An ionisation energy of 4.234 eV is wanted, within 0.200 eV. The candidates are 11 films that contain oxygen. Each is calculated in turn, with PBEsol in VASP 6.6.1. Earlier calculations give the following values of mean nearest-neighbour distance for the candidates.

\begin{tabular}{lrrr}
\hline
candidate & crystal structure & film & mean nearest-neighbour distance (Å) \\
\hline
Y2ScAlO6(11-20) & P-6m2 & 7.0 Å & 1.963 \\
AlGaSi2O7(001) & – & 9 Å, Ga at the surface & 1.651 \\
Cs2O(11-20) & R-3m & 12.4 Å & 2.681 \\
YCoO3(11-20) & R-3c & 8.0 Å & 1.937 \\
GeO2(0001) & P3\_221 & 7.6 Å & 1.758 \\
LaYO3(11-20) & P3m1 & 7.6 Å & 2.208 \\
Ca4P2O(100) & I4/mmm & 8.9 Å & 2.508 \\
CsAuO(100) & Cmcm & 8.7 Å & 2.320 \\
AlGaO3(100) & C2/m & 11.7 Å & 1.844 \\
Li4WO4(101) & I4/m & 5.8 Å & 1.905 \\
Al2O3(11-20) & R-3 & 7.2 Å & 1.808 \\
\hline
\end{tabular}

For films that contain oxygen, earlier results indicate that a larger mean nearest-neighbour distance mostly goes with a lower ionisation energy. The candidates are chosen with this in mind.

The first choice is YCoO3(11-20), with a result of 5.197 eV.

Too high a value is found. Next comes LaYO3(11-20), whose mean nearest-neighbour distance is larger, at 2.208 Å. The result is 4.232 eV.

The crystal sought has therefore been found.